The volume per atom of HfTi2NbO8 (Pmmm) as a function of biaxial strain in the (001) plane

This section follows a search for the biaxial strain in the (001) plane at which the volume per atom of HfTi2NbO8 (Pmmm) equals 10.81 Å³ within 0.03 Å³, using PBEsol in VASP 6.6.1. The calculations can only be run at the following settings: -3.6, -2.4, -1.2 and 0 %.

Our first run is at 0 %. It gives 11.24 Å³. Our current result is too high. We know from physics that stretching a crystal usually gives it more volume. This points to -2.4 % as the next setting, and the calculation gives 10.82 Å³. With 10.82 Å³ at -2.4 %, the target of 10.81 Å³ is met, and the search ends after two runs.